### Finding the biaxial strain in the (001) plane that gives BaCaTi2O6 (Imm2) the wanted minimum direct gap

At which biaxial strain in the (001) plane does the minimum direct gap of BaCaTi2O6 (Imm2) reach 2.11 eV, within 0.01 eV? I answer this question with LDA calculations in SIESTA. All structures come from an earlier relaxation with PBEsol. For this question, I am limited to -2, -1, 0, +1 and +2 %.

My first run is at -1 %. The result is 2.28 eV.

The value so far is too high, but I do not yet know which way to go. A second run at 0 % gives 2.24 eV.

I am moving the right way but have not arrived yet. The next run, at +1 %, gives 2.20 eV.

Going in the same direction, I try +2 % next, since the last step did not go far enough. It gives 2.11 eV.

The result is close enough to the target, so I end the search after four runs.

To close, I list the runs described above in the table below, kept in the order in which I ran them.

| strain (%) | minimum direct gap (eV) |
|---|---|
| -1 | 2.28 |
| 0 | 2.24 |
| 1 | 2.20 |
| 2 | 2.11 |